The task is to find the pressure that gives Mo (bcc) a volume per atom of 15.24 Å³. The result may differ from the target by 0.02 Å³. Each run uses PBEsol in VASP. We can run calculations at the following settings only: 0, 2, 4, 6 and 8 GPa.

At 0 GPa, the first run gives 15.34 Å³.

The last value was too high. It is known that pressure lowers the volume per atom. We therefore try 2 GPa. With this setting the result is 15.23 Å³.

The result lies within the tolerance. The search took two runs in total.

By interpolation, the setting for exactly 15.24 Å³ is about 1.82 GPa.